For LiC (Immm), we look for the share of Li replaced by Na at which the lattice parameter c comes to 5.38 Å, allowing 0.05 Å either way. We use MACE-MPA-0+D3(BJ) in MACE for each calculation. We can only run the calculations at the following settings: 0, 25, 75 and 100 %. Values in between are not available.

We start at 100 % and get 6.27 Å. Here is what we know so far: the first run used the end of the range, and its value is too high. The remaining settings all lie on one side of it. Trying 75 % next, we get 6.09 Å. We moved in the right direction, but not far enough yet. The next run is at 0 %, and it gives 5.35 Å. This falls within the tolerance, so the search is finished.